Task: find the biaxial strain in the (001) plane at which the mean nearest-neighbour distance of SiC3 (P-4m2) reaches 1.73 Å, within 0.01 Å. Calculations with LDA in SIESTA 5.4.2. Runs are available only at 0, +1.5, +3 and +4.5 %.

Initial setting +3 %, result 1.71 Å. +4.5 % was chosen next because stretching a crystal usually moves its atoms apart and the value so far is too low. It gives 1.73 Å. That meets the tolerance. No further runs needed.